**The volume per atom of NaLiTa2O6 (R3) as a function of strain along [11-20] under uniaxial stress**

The aim is the strain along [11-20] under uniaxial stress that brings the volume per atom of NaLiTa2O6 (R3) to 11.401 Å³ within 0.010 Å³. The calculations use PBE in VASP. Calculations are available only at -4.5, -3, -1.5 and 0 %.

The calculation at 0 %, the starting point, gives 11.686 Å³. The value so far is too high. Since stretching a crystal usually gives it more volume, the next run used -1.5 %, which gave 11.582 Å³. From the last two runs, a linear estimate puts the target at about -4.1 %. The closest available setting is -4.5 %, which gives 11.397 Å³. This result lies within the tolerance, which ends the search after three runs.